## Required thickness of a film with (100) faces for a target minimum direct gap in SnO2 (P4_2/mnm)

The minimum direct gap of SnO2 (P4_2/mnm) depends on the thickness of a film with (100) faces. Target: 1.95 eV, tolerance 0.03 eV. Each run is a PBEsol calculation in Quantum ESPRESSO. The calculations cover 4.8, 7.2, 9.5 and 11.9 Å. No other settings are available.

First run, at 9.5 Å: 1.55 eV.

Too low. The direction is not yet known. A probe at 4.8 Å gives 1.94 eV.

The result is close enough to 1.95 eV. The search ends here, after two runs.